**Strain along [0001] under uniaxial stress as a control parameter for the transverse strain of ZnS (P6_3mc)**

The transverse strain of ZnS (P6_3mc) was calculated with the unnamed plane-wave code at the PBE level for several values of the strain along [0001] under uniaxial stress, until a value of 0.47 % was reached within 0.06 %. Runs can be performed only at the settings -2.4, -1.2, +1.2 and +2.4 %, and no intermediate values are accessible.

The first calculation, performed at +1.2 %, yielded −0.27 %. The value obtained so far was too low. Since a crystal that is stretched in one direction usually shrinks across it, the search moved to −2.4 %, which gave 0.58 %. Since the target is bracketed by the runs at −2.4 % and +1.2 %, a run at −1.2 %, between the two, was performed, yielding 0.28 %. The search ends without a suitable setting. The target of 0.47 % lies between the results for the neighbouring settings −2.4 % and −1.2 %, but neither of them is within the tolerance. The closest result, 0.58 %, is obtained with −2.4 %. Linear interpolation between the two results places the target at approximately −2.0 %.